## Target volume per atom for ZnSiN2 (Pna2_1): search over biaxial strain in the (001) plane

The aim is to find the biaxial strain in the (001) plane at which ZnSiN2 (Pna2_1) has a volume per atom of 10.381 Å³, to within 0.010 Å³. Calculations use PBEsol in GPAW. Only the settings -0.5, 0, +0.5 and +1 % can be computed, and the search is restricted to them.

The first run, at 0 %, gives 10.302 Å³. Setting +0.5 % is tried next and gives 10.380 Å³. The choice follows from the last result being too low, since stretching a crystal usually gives it more volume. The result is close enough to 10.381 Å³, and no further runs are needed.